Which pressure brings the lattice parameter c of AlGaCu6 (Pmm2) to 4.38 Å, within 0.01 Å? The answer is sought with PBEsol in GPAW 26.7.0. Calculations are available only at the following settings: 0, 5, 10 and 15 GPa.

At 0 GPa, the result is 4.47 Å.

The value so far is too high. Since pressure usually shortens the lattice parameters, the next run moves to 10 GPa, which gives 4.38 Å.

The target is reached at 10 GPa, with 4.38 Å, after two runs.